The target is a change in volume per atom of -7.75 % for ZnSn3O4 (P4mm), with a tolerance of 0.40 %. The setting to be varied is the pressure. All runs use r2SCAN+rVV10 in VASP. Runs are possible at 1.5, 3, 4.5 and 6 GPa, and at no other setting.

At 4.5 GPa, the starting point, the value is -10.23 %. This is too low. One run does not show which way to go. A second run is therefore made at 6 GPa. It gives -12.28 %.

A straight line through the two latest results suggests about 2.7 GPa. Since 3 GPa is the nearest setting, we run there. It gives -7.80 %. The target of -7.75 % is thus met. The search required three runs.

All runs are collected in the following table. They appear in the order of calculation.

```
pressure (GPa)  change in volume (%)
4.5                           -10.23
6                             -12.28
3                              -7.80
```